# Looking among crystals of space group Pmmn for one with a given minimum direct gap

The aim is to find, among 11 crystals of space group Pmmn, a crystal whose minimum direct gap is 1.178 eV to within 0.060 eV. Each candidate is calculated in turn with r2SCAN using VASP. For each candidate, the formation energy is known from previous calculations and is shown below.

```
candidate  formation energy (eV/atom)
ZrTiO4                          -3.46
MgCo2O4                         -1.80
Cs3AuGe4                        -0.35
Mg2SeS                          -1.56
CdCo2O4                         -1.33
MgCdO2                          -2.08
ZrGeO4                          -2.55
HfTiO4                          -3.52
Ta2O5                           -3.10
Cs3AgGe4                        -0.27
ScInN2                          -1.05
```

Earlier results for crystals of space group Pmmn show that those with a higher formation energy mostly have a smaller minimum direct gap, which helps guide the choice of the next candidate.

First up is ZrTiO4, with a result of 2.680 eV. The result is too high, so a crystal whose formation energy is higher comes next. That is CdCo2O4 (-1.33 eV/atom), which gives 1.181 eV. This is the crystal we were looking for, so the search stops here.